### Setting the minimum direct gap of MgTe (wurtzite): a search over strain along [0001] under uniaxial stress

Calculations with PBE in Quantum ESPRESSO determine the strain along [0001] under uniaxial stress at which MgTe (wurtzite) has a minimum direct gap of 2.336 eV, to within 0.006 eV. Runs are available only at 0, +0.8, +1.6 and +2.4 %.

At 0 % the result is 2.371 eV. Run one sat at the edge of the available settings and came out too high. With one side left to search, +0.8 % is next. Result: 2.336 eV. The target is 2.336 eV, and this result is within tolerance. The search ends after two runs.